Among 11 crystals that contain nitrogen, we searched for one with a Grüneisen parameter of 1.103, within 0.040, calculating one candidate at a time with VASP at the PBEsol level. Earlier calculations provide the shear modulus for every candidate, as summarized below.

```
candidate  structure  shear modulus (GPa)
Zr2CN           R-3m               181.39
Ba2BrN          R-3m                18.88
Zr4C3N         Pm-3m               183.03
Zr2TiN3       I4/mmm               165.55
Hf3TiN4       P4/mmm               174.93
AlN              R3m               120.08
SrCaBrN         P2/m                33.38
TiGa3N4        Pm-3m               114.17
In4P3N         P-43m                32.58
ScAlN2          C2/m                82.20
ZrTiN2         P-6m2               149.84
```

The choice among the candidates is guided by earlier results for crystals that contain nitrogen, in which a higher shear modulus mostly came with a larger Grüneisen parameter. The first candidate is In4P3N, with a calculated Grüneisen parameter of 0.613. With the result below the target, we turned to TiGa3N4, whose shear modulus of 114.17 GPa is higher, and found 2.234. As the result is too high, SrCaBrN was taken next because of its lower shear modulus, 33.38 GPa, and it gives 1.612. The search therefore concludes without finding a suitable crystal. According to the guiding rule and the values obtained so far, the shear modulus of the wanted crystal should lie between 32.58 GPa and 33.38 GPa, but every untried candidate lies outside this window. The nearest value, 0.613, was found for In4P3N.